We have 14 crystals of space group Cmc2_1. We look for one with a band gap of 0.90 eV, within 0.10 eV. Each candidate is calculated separately with r2SCAN, using GPAW. Structure relaxation was done earlier, with PBEsol. The mean atomic mass is known in advance for each crystal. Here are the values.

| candidate | mean atomic mass (u) |
|---|---|
| Al3SbAs2 | 58.8 |
| In3AsP2 | 80.2 |
| Li2PbO3 | 44.8 |
| Li2SiO3 | 15.0 |
| Al4CO4 | 20.4 |
| ZnCd2S3 | 64.4 |
| Li2SnO3 | 30.1 |
| Ga3As2N | 62.2 |
| Ge2N2O | 37.9 |
| Li2GeO3 | 22.4 |
| Ba2InSbTe5 | 127.7 |
| Ti2SeN2 | 40.5 |
| Na2GeO3 | 27.8 |
| AlGa2P3 | 43.2 |

What do earlier results tell us? For crystals of space group Cmc2_1, the band gap is mostly smaller when the mean atomic mass is higher. We pick candidates with this in mind.

Start with Li2SnO3. Its band gap is 2.67 eV.

This is too high. So we pick a crystal with a higher mean atomic mass: Ga3As2N, with 62.2 u. It gives 1.24 eV.

The last two results define a straight line. On it, the target falls at a mean atomic mass of about 69.8 u. ZnCd2S3 comes closest, with 64.4 u, and gives 1.94 eV.

The value for ZnCd2S3 went away from the target. The mean atomic mass is clearly not the only factor. The search continues. We are too high. A crystal with a higher mean atomic mass should help. In3AsP2 has 80.2 u and gives 0.83 eV.

This crystal is the one we were looking for.